Screening crystals of four elements for a wanted minimum direct gap

The question for this entry: which of 15 crystals of four elements has a minimum direct gap of 1.764 eV, within 0.100 eV? We calculate the minimum direct gap with HSE06 in PySCF, one candidate at a time. We did not relax the structures again here. They come from an earlier relaxation with PBEsol. The candidates and their known mean atomic mass are listed in the table below.

```
candidate   structure  mean atomic mass (u)
Al2GaInN4       P-42m                    37
Zn3TeSeS         Imm2                    72
In4SbAsP2       P-4m2                    90
K4CuAgP2         C2/m                    49
Al2InP2N        I-4m2                    41
B4Sb2AsP         P3m1                    49
ZrGePb2N4          Cm                    79
TiPbSO2          P4mm                    64
AlGaIn2Sb4         Cm                   102
Ge3TeSeS         P3m1                    76
Cd4Te2SeS          Pm                   102
Zn2Pb2Te3S         Pm                   120
AlGaIn2As4         Cm                    78
Cd4TeSe2S       P-42m                    96
AlGa3AsP3        P3m1                    50
```

Earlier results tell us that for crystals of four elements, the minimum direct gap is mostly smaller when the mean atomic mass is higher. That guides the choice here. Our first calculation is for Zn2Pb2Te3S: 0.766 eV. To bring the value up we choose a lower mean atomic mass: In4SbAsP2 has 90 u and gives 0.420 eV. This goes against our rule of thumb: In4SbAsP2 took us away from the target. So the mean atomic mass is only a rough guide, and the search goes on. Since we fell short, we look for a lower mean atomic mass. K4CuAgP2, at 49 u, gives 1.827 eV. This is within the tolerance, so the search ends with this crystal after three runs.